# Finding the pressure that gives TaNbO5 (I4mm) a target minimum direct gap

We determine the pressure at which the minimum direct gap of TaNbO5 (I4mm) reaches 1.446 eV within 0.008 eV, using PBEsol calculations in Quantum ESPRESSO. Runs are available at 0, 2, 4, 6 and 8 GPa and at no intermediate values.

Starting from 0 GPa, the result is 1.291 eV.

With the first run at an extreme setting falling short of the target, the search continues only toward the remaining side. At 2 GPa, the value is 1.325 eV.

The linear estimate from the last two runs is about 9.1 GPa. At 8 GPa, nearest to it, the result is 1.443 eV.

This lies within the tolerance of the target, so the search ends after three runs.